# The density of states near the Fermi level of films that contain niobium: selection of a crystal with the wanted value

Among 12 films that contain niobium, one with a density of states near the Fermi level of 1.2 states/eV per atom within 0.1 states/eV per atom is searched for. Each candidate is calculated in turn with r2SCAN using the unnamed code.

Values of mean nearest-neighbour distance already calculated for the candidates are collected in the following table.

| candidate | crystal structure | film | mean nearest-neighbour distance (Å) |
|---|---|---|---|
| Nb2Cu3O8(010) | P-1 | 9.6 Å | 1.859 |
| Nb3Si3As2N(100) | – | 10 Å, N at the surface | 2.402 |
| TiNbMo2(010) | Imm2 | 6.7 Å | 2.639 |
| TiNbC2(110) | P4/mmm | 8.8 Å | 2.129 |
| Ta2Nb6Ru(101) | – | 9 Å, Ta at the surface | 2.656 |
| TaNb4Ru5(100) | C2/m | 6.6 Å | 2.586 |
| NbWO4(100) | Cmmm | 14.0 Å | 1.964 |
| Nb4WMo5(110) | P4/mmm | 6.8 Å | 2.720 |
| TaNbVWO8(100) | Imm2 | 10.0 Å | 1.908 |
| TiNb2N3(010) | Cmcm | 7.6 Å | 2.122 |
| Ta2NbSi2Ge4(001) | C222 | 6.7 Å | 2.623 |
| TaNb2CN2(010) | Imm2 | 8.8 Å | 2.139 |

Among films that contain niobium, a larger mean nearest-neighbour distance has mostly been found together with a higher density of states near the Fermi level in earlier calculations, and the search is guided accordingly.

1. For Nb2Cu3O8(010), the first candidate, the density of states near the Fermi level comes out as 0.4 states/eV per atom.
2. This is too low, so a crystal with a larger mean nearest-neighbour distance is taken next: Ta2NbSi2Ge4(001), with 2.623 Å. It gives 0.9 states/eV per atom.
3. The result is too low. Nb4WMo5(110), whose mean nearest-neighbour distance is larger at 2.720 Å, follows and gives 1.1 states/eV per atom.

The search among the crystals ends here, since this one fulfils the condition.